The question is which biaxial strain in the (001) plane brings the minimum direct gap of Pb4Te2SeS (Pmm2) to 0.440 eV, within 0.009 eV. Each run uses PBE in Quantum ESPRESSO 7.5. Only the settings -1.6, -0.8, 0, +0.8 and +1.6 % are available for runs.

The search starts at 0 % and gets 0.466 eV. That is too high, and one run does not show which way to go. A second run at −1.6 % gives 0.352 eV.

The target lies between the results at −1.6 % and 0 %, so −0.8 % is next. It gives 0.422 eV. No setting meets the target of 0.440 eV. It lies between the results of the neighbouring settings −0.8 % and 0 %, but neither is within tolerance. The closest is −0.8 %, at 0.422 eV. A straight line between the two results reaches the target at about −0.47 %.